Among 13 crystals of two elements, a crystal is sought whose elastic constant C12 is 97.6 GPa, to within 6.0 GPa. For this purpose the elastic constant C12 is calculated candidate by candidate with PBEsol using GPAW. Earlier calculations provide the volume per atom for every candidate. These values are collected in the following table.

| candidate | volume per atom (Å³) |
|---|---|
| HfZn3 (Cu3Au type) | 15.710 |
| FeB2 (P6/mmm) | 7.111 |
| Hg2Ir (P4/mmm) | 21.080 |
| Fe3Sn (Cu3Au type) | 13.170 |
| CuI (zinc blende) | 26.649 |
| Fe3Ge (Cu3Au type) | 11.635 |
| NbAl5 (R-3c) | 16.093 |
| SrB6 (Pm-3m) | 10.376 |
| GeC (rock salt) | 10.266 |
| GaN (zinc blende) | 11.852 |
| AlAs (wurtzite) | 22.961 |
| Fe3Si (Cu3Au type) | 11.079 |
| LiMg2 (P-3m1) | 21.641 |

The selection makes use of the observation, from earlier results for crystals of two elements, that a larger volume per atom is mostly accompanied by a lower elastic constant C12.

The calculation is first performed for Fe3Sn, yielding an elastic constant C12 of 145.5 GPa. Since the value exceeds the target, a candidate with a larger volume per atom is chosen, namely NbAl5 (16.093 Å³). The calculation yields 52.2 GPa. A straight line through the last two results places the target at a volume per atom of about 14.671 Å³. Of the candidates left, HfZn3 comes nearest, with 15.710 Å³, and it gives 100.6 GPa. This crystal meets the target of 97.6 GPa within the tolerance and is thus the one that was sought. The search required three runs.